We look among 11 crystals of the Cu3Au type that contain silicon for a volume per atom of 13.85 Å³ within 0.30 Å³, calculating one candidate after another with r2SCAN in VASP 6.6.1. Known mean atomic mass of each candidate:

| candidate | mean atomic mass (u) |
|---|---|
| TiSi3 | 33.0 |
| SiGe3 | 61.5 |
| Si3Te | 53.0 |
| Ni3Si | 51.0 |
| Si3Ge | 39.2 |
| Zr3Si | 75.4 |
| Mo3Si | 79.0 |
| SiAs3 | 63.2 |
| Si3Sb | 51.5 |
| Si3B | 23.8 |
| SiS3 | 31.1 |

The choice is guided by earlier results for crystals of the Cu3Au type that contain silicon: a higher mean atomic mass mostly means a larger volume per atom.

Start with Mo3Si: 14.86 Å³. Too high, hence SiAs3, with mean atomic mass 63.2 u, which is lower. It gives 18.34 Å³. SiAs3 moves away from the target, so mean atomic mass is not the only factor. Continuing. To come down, the search turns to a lower mean atomic mass: Si3Ge (mean atomic mass 39.2 u) yields 15.49 Å³. Linear estimate from the last two results: mean atomic mass about 25.4 u. Closest remaining: Si3B at 23.8 u, result 11.74 Å³. The last two results, joined by a straight line, point to a mean atomic mass near 32.5 u. TiSi3, at 33.0 u, comes nearest and gives 13.80 Å³. So this crystal is the one sought.